# Selection from crystals that contain vanadium for a given maximum zone-centre phonon frequency without LO shift

Search among 10 crystals that contain vanadium for a maximum zone-centre phonon frequency without LO shift of 756.46 cm⁻¹ within 20.00 cm⁻¹, calculating one candidate at a time with PET-OMat-S in UPET 0.3.1. Mean nearest-neighbour distance for each candidate, from earlier calculations:

| candidate | mean nearest-neighbour distance (Å) |
|---|---|
| VPb2AsO6 (P4/mmm) | 2.12 |
| V3Au (Pm-3n) | 2.51 |
| Sr2VMnO6 (P4/mmm) | 2.07 |
| VInSnC (P3m1) | 2.16 |
| Ta2VC3 (P-6) | 2.12 |
| Hf3V2CN4 (R3m) | 2.18 |
| V4W4Si3Sn (P-43m) | 2.56 |
| ZrV2N3 (P-3m1) | 2.13 |
| NbV2C (Cmcm) | 2.25 |
| VGaO4 (Cmmm) | 1.90 |

The choice is guided by earlier results for crystals that contain vanadium: where the mean nearest-neighbour distance is larger, the maximum zone-centre phonon frequency without LO shift is mostly lower.

1. Beginning with Sr2VMnO6, the result is 617.43 cm⁻¹.
2. That is too low, so the next candidate has a smaller mean nearest-neighbour distance: VGaO4, with 1.90 Å. It gives 766.67 cm⁻¹.

This crystal meets the target of 756.46 cm⁻¹ within tolerance. Search ends.